Exercise: adjusting the biaxial strain in its plane to set the film height of PbI2 (single layer)

For PbI2 (single layer), which biaxial strain in its plane gives a film height of 3.640 Å, to within 0.010 Å? Calculations with PBE, run in GPAW, will tell us. The runs are restricted to -1, 0, +1 and +2 %, and no other settings can be used.

At -1 %, the first calculation gives 3.776 Å. At the extreme setting the value is too high. With no setting further out to try, the search has to continue on the opposite side, and 0 % is the next candidate. Its result is 3.724 Å.

A straight line through the last two runs reaches the target at about +1.6 %. The nearest available setting is +2 %, which gives 3.619 Å. Between 0 % and +2 % lies the target, so we run at +1 % and get 3.671 Å. The target of 3.640 Å lies between the results for +1 % and +2 %, which are neighbouring settings, but neither result falls within the tolerance. The closer of the two is +2 %, with 3.619 Å. A straight line between the two results would reach the target at about +1.6 %.